The aim is to find, by calculation with PBEsol in GPAW 26.7.0, the pressure for which the lattice parameter c of BaPbH6 (R-3m) equals 6.5434 Å within 0.0100 Å. Calculations are available at 0, 4, 8, 12 and 16 GPa and at no other settings.

At 8 GPa, the starting point, the result is 6.6737 Å. The value so far is too high. Since pressure usually shortens the lattice parameters, the next setting is 12 GPa, which gives 6.5862 Å. The last step went in the right direction but not far enough, so the next run goes further, to 16 GPa. It gives 6.5155 Å. No available setting meets the target of 6.5434 Å within the tolerance. It lies between the results for 12 GPa and 16 GPa, which are neighbours, and the nearer one is 16 GPa, giving 6.5155 Å. Joining the two results by a straight line gives about 14.4 GPa.